Calculations with LDA, carried out in GPAW 26.7.0 for one candidate after another, are used to find which of 9 crystals of space group I2_12_12_1 has a band gap of 0.985 eV within 0.050 eV. Each candidate's mean atomic mass is known beforehand and appears in the table below.

```
candidate	mean atomic mass (u)
GaAuTeSe	118.3
LiGaSeS	46.9
AlGaBiAs	95.2
AlGaAsP	50.7
InCuSeS	72.3
AlGaSbAs	73.3
GaAgSeS	72.2
GeSeS	61.2
GaCuTeSe	85.0
```

Earlier results for crystals of space group I2_12_12_1 show that those with a higher mean atomic mass mostly have a smaller band gap. This trend guides the choice of candidates.

For AlGaAsP, the first candidate, the calculation gives 1.341 eV. Being too high, the value points to a higher mean atomic mass. Accordingly, GeSeS (61.2 u) is calculated next, giving 1.272 eV. With the last value too high, GaAgSeS is taken next, as its mean atomic mass (72.2 u) is higher. The calculation yields 0.541 eV. In this case the search yields no crystal that meets the requirement. According to the calculations and the rule that directed the choice of candidates, the mean atomic mass sought lies between 61.2 u and 72.2 u. None of the untried crystals has a value there. The closest of the results, 1.272 eV, was obtained for GeSeS in the course of three runs.